This search concerns GaInO3 (Cm): which strain along [010] under uniaxial stress gives a minimum direct gap of 3.792 eV, within 0.004 eV? Each run is a PBE0@PBE calculation in GPAW. The crystal structures had been relaxed with PBEsol before these calculations. Only the settings -1.5, -0.75, 0, +0.75 and +1.5 % are available, so the search is limited to these values.

The search opens with a run at 0 %, which gives 3.836 eV. Too high so far. To learn which way to move, we add a run at -1.5 %, which gives 3.877 eV. The linear estimate from the last two runs puts the target near +1.61 %. We run at +1.5 %, the closest setting available, and get 3.792 eV. This is within the tolerance, so the search ends here.